Searching among sheets that contain bismuth for a wanted ionisation energy

Among 8 sheets that contain bismuth, one with an ionisation energy of 5.32 eV is wanted. Results within 0.01 eV count as a match. The ionisation energy comes from LDA calculations in CP2K 2026.2, done for one candidate after another. A relaxation with r2SCAN+D3(BJ) was done first. The calculations here use the resulting structures. Earlier calculations give the band gap for every candidate. We collect them in the following table.

```
candidate	form	band gap (eV)
Bi2Sb2Te5Se	single layer	0.7
Bi5SbTe9	2 layers	0.6
Bi2Te3	single layer	0.9
Bi3SbTe6	2 layers	0.6
In2Bi2Sb2Te9	2 layers	0.3
BiSb5Te9	2 layers	0.5
GeBiTe3	3 layers	0.5
AgBiP2Se6	4 layers	1.1
```

We use a trend to guide the search. For sheets that contain bismuth, earlier results link a larger band gap to a higher ionisation energy in most cases.

1. The first candidate is AgBiP2Se6. Its ionisation energy comes out as 5.52 eV.
2. The value lies above the target. A crystal with a smaller band gap is therefore next. This is Bi2Sb2Te5Se, at 0.7 eV. The result is 5.40 eV.
3. The last result is above the target. So I looked for a smaller band gap. Bi5SbTe9 has a band gap of 0.6 eV and gives 5.32 eV.

The target of 5.32 eV is met within the tolerance. The search over crystals took three runs.